# A crystal with the wanted volume per atom among crystals that contain bismuth

Question: which of 14 crystals that contain bismuth reaches a volume per atom of 12.87 Å³, to within 0.80 Å³? Candidates are run one after another with LDA in SIESTA. The candidates and their known values of mean atomic mass are listed below.

| candidate | structure | mean atomic mass (u) |
|---|---|---|
| WMoBi2I2 | P-6m2 | 158.59 |
| Bi2Sb2Te5Se | Cm | 137.85 |
| TaBiI | P3m1 | 172.28 |
| Ba2TaBiO6 | R-3 | 76.06 |
| Ba2TaBiO6 | I4/m | 76.06 |
| LiZr2BiO6 | C2/m | 49.44 |
| InAu4Bi | R3 | 185.28 |
| SrHfBi4Sb2 | P-4m2 | 168.19 |
| InGeBiTe4 | I-4m2 | 129.55 |
| PbBi | R-3m | 208.09 |
| In2BiSb | P-4m2 | 140.09 |
| LiInBi8Te14 | P2/m | 149.17 |
| AlBiO3 | R3m | 56.79 |
| Sr2MgCu2Bi2O8 | I4/mmm | 58.17 |

The choice is guided by earlier results for crystals that contain bismuth, where the volume per atom is mostly larger when the mean atomic mass is higher.

Starting with TaBiI, we get 26.11 Å³. Too high. We move to a lower mean atomic mass and try Ba2TaBiO6 (R-3) (76.06 u), which gives 15.29 Å³. Drawing a straight line through the last two points, the target should sit near a mean atomic mass of 54.54 u. AlBiO3 is nearest among those left, with 56.79 u, and comes out at 10.65 Å³. Going by a linear estimate through the last two results, the target needs a mean atomic mass of about 66.01 u. Next is Sr2MgCu2Bi2O8, closest at 58.17 u, which gives 13.09 Å³. So this is the crystal we were looking for.